**Locating a chosen formation energy among crystals that contain niobium**

Calculations with LDA, carried out in SIESTA for one candidate after another, are used to find which of 13 crystals that contain niobium has a formation energy of -1.093 eV/atom within 0.100 eV/atom. Each candidate has a mean nearest-neighbour distance known from earlier calculations. These values appear in the following table.

```
candidate,structure,mean nearest-neighbour distance (Å)
Ti3NbSi8,C222,2.514
Nb3Ru,Fm-3m,2.751
NbBiSe4,Pmn2_1,2.605
NbBiTe4,P-6m2,2.968
NbCo2Mo,Cmmm,2.603
NbVSe4,P-6m2,2.535
NbVCN,R3m,2.090
Nb2SbAsO8,P1,1.920
NbIr2RuO8,Imm2,1.955
Nb3Ag2TeS6,Amm2,2.459
HfNbO4,I4_1/amd,2.140
TiNbPb2O6,P4/mmm,2.114
TiNbO4,I4_1/a,1.901
```

For crystals that contain niobium, earlier results link a larger mean nearest-neighbour distance to a higher formation energy in most cases. The choice of the next candidate follows this rule.

1. We begin with NbCo2Mo, which gives -0.070 eV/atom.
2. With the last value too high, Nb3Ag2TeS6 is taken next, as its mean nearest-neighbour distance (2.459 Å) is smaller. The calculation yields -1.066 eV/atom.

Since this falls within the tolerance, the search is complete and this crystal is the answer.